Finding a crystal with a set band gap among crystals that contain gallium

Task: among 10 crystals that contain gallium, find one with a band gap of 3.27 eV ± 0.10 eV. Each candidate is calculated separately with PBE in GPAW 26.7.0. The calculations use structures relaxed previously with PBEsol. The candidates and their known mean atomic mass:

```
candidate,mean atomic mass (u)
GaAlP2 (Pmn2_1),39.7
Ga3In3As5P (Cm),79.9
LuAl2GaO6 (Cm),39.5
AlGa3Bi2SbP (Cm),100.9
LiGaO2 (Fd-3m),27.2
Y2Ga3InN6 (P31m),48.8
MgZrGaRu (F-43m),71.6
GaInTeSe (Fmmm),97.8
YGaN2 (P-4m2),46.7
GaInPt (half-Heusler),126.5
```

Guide for the choice: in earlier results for crystals that contain gallium, the band gap was mostly smaller where the mean atomic mass was higher.

First run: GaAlP2, giving 1.61 eV. The result is below the target. We move to a lower mean atomic mass and take LiGaO2 (27.2 u), which gives 4.07 eV. The linear estimate is a mean atomic mass of about 31.3 u. Of the remaining candidates, LuAl2GaO6 comes closest with 39.5 u, and it gives 3.34 eV. This is the crystal that was looked for. Total: three runs.